Among 9 crystals that contain nickel, we looked for a transverse speed of sound of 2.83 km/s to within 0.01 km/s, calculating one candidate at a time with MEAM in LAMMPS.

The table below lists the volume per atom of each candidate, taken from earlier calculations.

| candidate | structure | volume per atom (Å³) |
|---|---|---|
| MnFe2Ni9 | P-3m1 | 11.261 |
| MnFe2Ni9 | Cmmm | 11.257 |
| Fe2CoNi2 | P4/m | 11.376 |
| Fe7Ni2 | P-31m | 11.668 |
| CoNi6 | C2/m | 10.953 |
| Ni3Pd | Cu3Au type | 12.104 |
| Ti3Ni5 | Amm2 | 12.828 |
| Co7Ni2 | P-31m | 11.027 |
| Fe3Ni | Fm-3m | 11.661 |

We used a trend from earlier results for crystals that contain nickel: those with a larger volume per atom mostly have a lower transverse speed of sound.

1. The search began with CoNi6. Its transverse speed of sound was 3.23 km/s.
2. The value was above the target. We moved to a larger volume per atom and took Fe7Ni2 (11.668 Å³), which gave 2.51 km/s.
3. A straight line through the last two results put the target at a volume per atom of about 11.350 Å³. The nearest remaining candidate was Fe2CoNi2 (11.376 Å³), which gave 3.04 km/s.
4. Following a straight line through the last two points, we aimed for a volume per atom of about 11.492 Å³. The nearest remaining crystal, Fe3Ni at 11.661 Å³, gave 2.87 km/s.

Between 11.661 Å³ and 11.668 Å³ was where the volume per atom of the wanted crystal should have been, according to the search rule and the results collected. When the search ended, no candidate left untried had a volume per atom in that range. The result nearest to it came from Fe3Ni, at 2.87 km/s.